### CaF2 (fluorite): setting the uniaxial stress by means of strain along [110] under uniaxial stress

Calculations with r2SCAN in VASP are carried out at several settings of strain along [110] under uniaxial stress in order to determine where the uniaxial stress of CaF2 (fluorite) reaches 0.9 GPa, within 0.2 GPa. The set of admissible settings is restricted to -1.5, -0.75, +0.75 and +1.5 %.

A first calculation is carried out at +1.5 %. It gives 1.5 GPa. The present value is too high. As more stretching needs more tensile stress, the appropriate next setting is +0.75 %. The calculation at this setting gives 0.8 GPa. This is sufficiently close to 0.9 GPa, and the search concludes at this point. Interpolation between the calculated points places the exact value of 0.9 GPa at approximately +0.857 %.